At which pressure does the change in volume per atom of VInSnC (P3m1) reach -0.954 %, within 0.100 %? This is answered by calculations with PBE in Quantum ESPRESSO. Only the settings 0.5, 1, 1.5 and 2 GPa can be computed.

We begin at 1.5 GPa, which yields -2.603 %. The result falls short of the target, but from one run alone the direction of change is unknown. A second run at 1 GPa gives -1.724 %. A straight line through the last two runs reaches the target at about 0.56 GPa. The nearest available setting is 0.5 GPa, which gives -0.943 %. This is within the tolerance, so the search ends.